**Finding the biaxial strain in the (0001) plane that gives Mo2Se3S (P-6m2) a desired minimum direct gap**

To find out which biaxial strain in the (0001) plane gives Mo2Se3S (P-6m2) a minimum direct gap of 1.007 eV, within 0.009 eV, we carry out a series of PBEsol calculations in SIESTA 5.4.2. These calculations start from structures previously relaxed with PBE+D3(BJ). Calculations are available only at the following settings: -1.5, -1, -0.5 and 0 %.

The first run, at -1 %, gives 1.126 eV. The value is too high, and the direction to move is not yet known, so a second run follows at 0 %. It yields 1.008 eV. This is within the tolerance, so the search ends here after two runs.